Among 10 crystals of space group P31m that contain selenium, one with a formation energy of −0.49 eV/atom (tolerance 0.02 eV/atom) is wanted. Candidates are calculated singly with PBEsol in the unnamed code. Earlier calculations give the following values of volume per atom for the candidates.

| candidate | volume per atom (Å³) |
|---|---|
| Mg3Zn2CdSe3S3 | 23.386 |
| Zn5CdTe3Se3 | 25.998 |
| Zn6Te3SeS2 | 23.964 |
| Ca3Zn2CdSe3S3 | 27.209 |
| Zn2CdSn3Se3S3 | 27.981 |
| Zn2CdHg3Se3S3 | 24.697 |
| Cd6Te3SeS2 | 29.808 |
| Hg6Te3SeS2 | 30.406 |
| Mg3Zn2CdSe6 | 25.129 |
| Cd5HgSeS5 | 25.348 |

Previous results for crystals of space group P31m that contain selenium show volume per atom and formation energy rising together in most cases, with a larger volume per atom usually paired with a higher formation energy. This guides the selection.

The search begins with Cd5HgSeS5, whose formation energy is −0.56 eV/atom. Below the target, so the search turns to a larger volume per atom. Zn5CdTe3Se3, at 25.998 Å³, yields −0.50 eV/atom. It is the crystal that was looked for, found after two runs.